## Search over pressure for a set minimum direct gap of ZrTiO4 (R-3m)

Question: at which pressure does the minimum direct gap of ZrTiO4 (R-3m) reach 1.92 eV, within 0.01 eV? Calculations with PBEsol in Quantum ESPRESSO 7.5 are used to find out. Runs can be done only at 0, 5, 10 and 20 GPa.

Run 1, at 0 GPa, yields 1.85 eV. Too low on the first run, which already used an extreme setting. The remaining choices all lie on one side. Trying 5 GPa: 1.88 eV. Straight-line estimate: 11.7 GPa. The run at 10 GPa, nearest to it, yields 1.91 eV. That is within the tolerance of the target, so the search stops here.